Which of the 16 crystals of space group P4/mmm that contain chlorine has a band gap of 2.62 eV, to within 0.20 eV? The band gap is calculated for one candidate at a time with PBE in GPAW.

Values of formation energy from earlier calculations are available for all candidates:

| candidate | formation energy (eV/atom) |
|---|---|
| CsBaBr2Cl | -2.174 |
| Cs2CdPbCl6 | -1.547 |
| Cs2BaPbCl6 | -1.935 |
| K2ReCl2F4 | -1.662 |
| LiAgBrCl | -1.042 |
| Mg2CdBiCl3 | -0.950 |
| Cs2CdPbBr5Cl | -1.388 |
| In2ICl | -0.663 |
| Mg2CdSbCl3 | -1.032 |
| Na5ICl4 | -1.567 |
| Ag2BrCl | -0.249 |
| Rb2CuBiCl6 | -1.255 |
| Mg2CdAsCl3 | -1.141 |
| Cs2SrPbCl6 | -1.957 |
| Cs3K2Cl5 | -1.937 |
| NaLiCl2 | -1.816 |

Among crystals of space group P4/mmm that contain chlorine, a higher formation energy has mostly gone with a smaller band gap in earlier results. The search uses this to decide which candidate to try. The calculation for Cs2CdPbCl6, the first candidate, yields a band gap of 1.97 eV. Too low. The next choice is K2ReCl2F4, whose formation energy of -1.662 eV/atom is lower, and it yields 0.00 eV. The result for K2ReCl2F4 moved away from the target, contrary to the rule of thumb, so the formation energy does not determine the outcome on its own. The search continues. As the value falls short of the target, a crystal with a lower formation energy is chosen next. This is CsBaBr2Cl, at -2.174 eV/atom, and the result is 4.14 eV. A linear estimate from the last two results suggests a formation energy of roughly -1.986 eV/atom. The nearest remaining candidate is Cs2SrPbCl6, at -1.957 eV/atom, which yields 2.74 eV. That matches the target within the tolerance, and the search stops.